This entry records the search for a crystal, among 12 crystals that contain tin, with a formation energy of -0.55 eV/atom, within 0.03 eV/atom. The formation energy is calculated with PET-OMat-S in UPET 0.3.1, one candidate at a time.

Previous calculations give the following values of the mean nearest-neighbour distance for the candidates.

<table>
<tr><th>candidate</th><th>structure</th><th>mean nearest-neighbour distance (Å)</th></tr>
<tr><td>GdCo2GeSn</td><td>I4mm</td><td>2.5295</td></tr>
<tr><td>Al4Cu4PdSn</td><td>Cm</td><td>2.5004</td></tr>
<tr><td>Ge5SnN8</td><td>Pm</td><td>1.8660</td></tr>
<tr><td>Ni4CuSn2Sb</td><td>I4/mmm</td><td>2.5227</td></tr>
<tr><td>SnPb4Se5</td><td>I4/mmm</td><td>3.0702</td></tr>
<tr><td>Mg3Sn2PbSe3S3</td><td>Cm</td><td>2.7566</td></tr>
<tr><td>Ge2Sn5C3</td><td>R3m</td><td>2.3797</td></tr>
<tr><td>Hf4PtSnC4</td><td>P3m1</td><td>2.2062</td></tr>
<tr><td>Si6Sn5C</td><td>Cm</td><td>2.3541</td></tr>
<tr><td>NiCu4AgSn2</td><td>Pm</td><td>2.6277</td></tr>
<tr><td>Cu2ZnSnSe4</td><td>I-4</td><td>2.4639</td></tr>
<tr><td>GeSn2Te2Se</td><td>P3m1</td><td>2.9361</td></tr>
</table>

For crystals that contain tin, previous results show a tendency for the formation energy to be lower where the mean nearest-neighbour distance is larger. This is used to guide the search.

For the first candidate, Ge5SnN8, the calculation yields -0.01 eV/atom. Too high, so Si6Sn5C is tried next, with a larger mean nearest-neighbour distance of 2.3541 Å. Its result is 0.27 eV/atom. For Si6Sn5C the value moved in the wrong direction. This indicates that the mean nearest-neighbour distance does not fully determine the result, and the search goes on. With the value too high, SnPb4Se5 is chosen next for its larger mean nearest-neighbour distance of 3.0702 Å. The calculation returns -0.54 eV/atom. The result is within the tolerance, and the search ends with this crystal.